# Finding the share of Hg replaced by Zn that gives Cd4Hg2Se5S (Cm) the right lattice parameter a

This search looks for the share of Hg replaced by Zn that brings the lattice parameter a of Cd4Hg2Se5S (Cm) to 4.19 Å, to within 0.01 Å, using Stillinger-Weber in LAMMPS. Runs are available at 0, 25, 50, 75 and 100 % and at no other settings.

At 25 %, the opening run comes out at 4.24 Å. Since the value is too high and the direction is not yet known, a second run is made at 50 %. It yields 4.22 Å.

That moved in the right direction without quite getting there, and a run further on at 75 % gives 4.19 Å. The result sits close enough to the target to count as a hit, and the search finishes after three runs.